Here we search 10 crystals of space group C2/m that contain sulfur for a transverse speed of sound of 2.30 km/s, to within 0.06 km/s. Each candidate is calculated in turn with SevenNet-0, using SevenNet 0.13.0. Earlier calculations already give the volume per atom of each candidate:

```
candidate	volume per atom (Å³)
Mn2TeS	20.517
Sn4Te2SeS	29.403
Hf2Te2SeS	28.049
MnBiS2Cl	22.857
Zn4Te2SeS	21.058
La8TeSe2SO8	21.186
Sn2Te2SeS	30.253
Mg4Te2SeS	23.068
Ta2SO4	21.293
Li3AlGa2S6	16.586
```

Earlier results for crystals of space group C2/m that contain sulfur show that those with a larger volume per atom mostly have a lower transverse speed of sound, which helps guide the choice.

The first candidate is Sn2Te2SeS, with a transverse speed of sound of 1.21 km/s.

Too low, so the next pick has a smaller volume per atom. That is MnBiS2Cl, at 22.857 Å³, and it comes out at 1.76 km/s.

That is too low, so a crystal with a smaller volume per atom is next: Zn4Te2SeS, whose volume per atom is 21.058 Å³. It gives 1.85 km/s.

The result is below the target. Moving to a smaller volume per atom, we try Li3AlGa2S6 (16.586 Å³), which gives 3.03 km/s.

A straight line through the last two results puts the target at a volume per atom of about 19.353 Å³. Of the crystals left, Mn2TeS comes nearest, at 20.517 Å³, and gives 1.88 km/s.

The search ends without a match. Based on the results so far and the rule guiding the search, the wanted crystal should have a volume per atom between 16.586 Å³ and 20.517 Å³, but none of the untried candidates falls in that range. The closest result was Mn2TeS's, at 1.88 km/s. This took five runs in total.